The density of Ti5Si3 (P6_3/mcm) depends on the pressure. We look for the pressure at which it equals 4.44 g/cm³, within 0.01 g/cm³. All runs use PBEsol in the unnamed plane-wave code. Runs are possible only at the settings -2, -1, 0, 0.3, 0.7, 1.5, 3, 5, 7.5 and 10 GPa.

Start with a run at 10 GPa. This gives 4.74 g/cm³. Physics helps here: pressure raises the density. The current value is too high. So we move to 1.5 GPa. Its result is 4.51 g/cm³. We draw a straight line through the last two results. It meets the target near -1.09 GPa. We run at -1 GPa, the closest setting, and get 4.44 g/cm³. The value matches the target within the tolerance. The search is complete after three runs.